Among 9 crystals of space group P4/mmm, we look for one whose linear thermal expansion coefficient at 300 K comes to 7.99 ×10⁻⁶/K, with a tolerance of 0.40 ×10⁻⁶/K. We compute the linear thermal expansion coefficient at 300 K candidate by candidate, using PBEsol in VASP.

Each candidate's bulk modulus is known from earlier calculations. The values are as follows.

```json
[
  {"candidate": "CaCdF4", "bulk modulus (GPa)": 97.78},
  {"candidate": "Y2CdHg", "bulk modulus (GPa)": 69.12},
  {"candidate": "AgPt", "bulk modulus (GPa)": 191.99},
  {"candidate": "Sc2SbP", "bulk modulus (GPa)": 83.79},
  {"candidate": "AlCuIr2", "bulk modulus (GPa)": 257.93},
  {"candidate": "ZrTiN2", "bulk modulus (GPa)": 276.68},
  {"candidate": "Na4SeS", "bulk modulus (GPa)": 27.93},
  {"candidate": "Al3Cu2Ir", "bulk modulus (GPa)": 159.90},
  {"candidate": "TaRh", "bulk modulus (GPa)": 262.26}
]
```

For crystals of space group P4/mmm, earlier results link a higher bulk modulus to a smaller linear thermal expansion coefficient at 300 K in most cases, and this guides the choice.

The search opens with Y2CdHg, which gives 13.33 ×10⁻⁶/K.

Since the last value is too high, the next candidate is Al3Cu2Ir, with a higher bulk modulus of 159.90 GPa. We obtain 13.41 ×10⁻⁶/K.

With Al3Cu2Ir, the result moves the wrong way, contrary to the rule of thumb. This shows that more than the bulk modulus matters, so we keep searching. With the result above the target, we turn to a higher bulk modulus. The candidate AlCuIr2 has a bulk modulus of 257.93 GPa and gives 8.25 ×10⁻⁶/K.

This matches 7.99 ×10⁻⁶/K within the tolerance, so the search ends here after three runs.